Which of 14 films with (11-20) faces has a surface energy of 2.003 J/m², within 0.100 J/m²? The candidates were calculated one at a time with PET-OMAD-S in UPET 0.3.1 to answer this. Earlier calculations give the mean nearest-neighbour distance of every candidate, and these values are collected in the following table.

```
candidate           crystal structure    film  mean nearest-neighbour distance (Å)
GaInAsP(11-20)                   P3m1   6.2 Å                               2.4078
YScInN3(11-20)                   P3m1  10.1 Å                               2.1742
GaAlN2(11-20)                    R-3m   7.3 Å                               1.9867
Mg2Zn3S5(11-20)                   R3m   3.9 Å                               2.2782
AlGa4As5(11-20)                   R3m   8.0 Å                               2.4391
NaBiTe2(11-20)                    R3m  10.5 Å                               2.9219
SnPbO2(11-20)                     R3m   5.7 Å                               2.1302
AlBPN(11-20)                     P3m1   6.3 Å                               1.6929
SnPb4Se5(11-20)                  R-3m   4.3 Å                               2.7956
AlGa2In2As5(11-20)                R3m   6.3 Å                               2.4998
Ti2C(11-20)                      R-3m   4.6 Å                               2.0345
Y2C(11-20)                       R-3m   7.2 Å                               2.2529
MgZn3HgS5(11-20)                  R3m   5.8 Å                               2.3016
Al(11-20)                         hcp  10.0 Å                               2.7540
```

Since earlier results for films with (11-20) faces mostly pair a larger mean nearest-neighbour distance with a lower surface energy, candidates were chosen with this in mind. GaAlN2(11-20) is taken first, and its surface energy comes to 2.574 J/m². The value is too high, which points to a crystal with a larger mean nearest-neighbour distance, and YScInN3(11-20), whose mean nearest-neighbour distance is 2.1742 Å, yields 2.048 J/m². This crystal meets the target within the tolerance and ends the search.